The task is to find, among 12 point defects in crystals that contain silicon, one with a maximum gap near the Fermi level of 4.46 eV to within 0.20 eV. Candidates are calculated one by one with r2SCAN in VASP 6.6.1. Earlier calculations give the distance to the site's neighbours of every candidate, as set out in the following table.

```
candidate   crystal structure                      defect  mean distance to neighbours (Å)
Si5SnC6                  P3m1   B-doped, cell of 48 atoms                           1.9546
Si4GeC5                  Imm2                       25% B                           1.7366
Si3Bi2O9               P6_3/m   H-doped, cell of 28 atoms                           1.7022
SnSiO4                     Pc                     6.25% N                           1.7437
SiN2                     Pa-3  Al-doped, cell of 24 atoms                           1.9652
Al2Ga2SiO8                 Cm                     12.5% N                           1.8740
Si7Ge                      Pm  Ga-doped, cell of 32 atoms                           2.3898
KAlSiO4                  P31c  In-doped, cell of 42 atoms                           2.0073
Si                    diamond  Re-doped, cell of 32 atoms                           2.3679
Mg2SiO4                Cmc2_1   B-doped, cell of 42 atoms                           2.0443
Si2Ge3                     Cm                     12.5% B                           2.1153
Si5Sn                    Imm2                      10% Al                           2.4491
```

For point defects in crystals that contain silicon, earlier calculations indicate that the maximum gap near the Fermi level is mostly smaller where the distance to the site's neighbours is larger. The selection of candidates follows this trend. The first calculation, for Al-doped SiN2, yields 5.54 eV. The result exceeds the target. The next candidate is therefore Si2Ge3 with 12.5% B, whose distance to the site's neighbours is larger at 2.1153 Å, and it yields 0.51 eV. Drawing a straight line through the two latest results gives a distance to the site's neighbours of roughly 1.9974 Å. In-doped KAlSiO4, with 2.0073 Å, is nearest among those remaining and returns 4.59 eV. The result falls within the tolerance of the target, so this is the crystal being sought.